For Na3VO4 (I-42m) we set out to find the biaxial strain in the (001) plane at which its minimum direct gap reaches 3.96 eV, within 0.01 eV, by calculation with PBEsol in VASP. The set of settings we were able to run comprises 0, +0.8, +1.6 and +2.4 % and nothing else.

Our starting point was +2.4 %, where the calculation gave 3.91 eV. Since the first result was too low and had come from a setting at the edge of the range, every remaining candidate lay on a single side of it. The search moved to +0.8 %, and this run gave 4.01 eV. A straight line through the last two runs reaches the target at about +1.60 %. The nearest available setting is +1.6 %, and the run there gave 3.96 eV. This lies within the tolerance, so the search ended here after three runs.